This section describes a search for the share of N replaced by P that brings the density of AlN (wurtzite) to 3.27 g/cm³, with a tolerance of 0.04 g/cm³. All runs use PBEsol in VASP. Only the settings 0, 33.3, 66.7, 83.3 and 100 % are available for runs.

The initial setting is 33.3 %, for which the calculation gives 2.98 g/cm³. The result is too low, and one run does not show which way the setting should be changed. A second run is therefore made at 0 %, giving 3.25 g/cm³. The search therefore ends, the target of 3.27 g/cm³ having been reached within the tolerance after two runs.